# Finding the pressure that gives MnAu2 (I4/mmm) a chosen density

This example asks at which pressure the density of MnAu2 (I4/mmm) equals 14.5 g/cm³, to within 0.1 g/cm³. We answer it by calculations in the chgnet package with CHGNet 0.3.0. Calculations are available only at the following settings: 0, 5, 10 and 15 GPa.

A first run at 5 GPa yields 15.1 g/cm³. The value so far is too high. Since pressure raises the density, the next setting should lie on the side this indicates, so we try 0 GPa. It gives 14.5 g/cm³. The result lies within the tolerance, so no further runs are needed.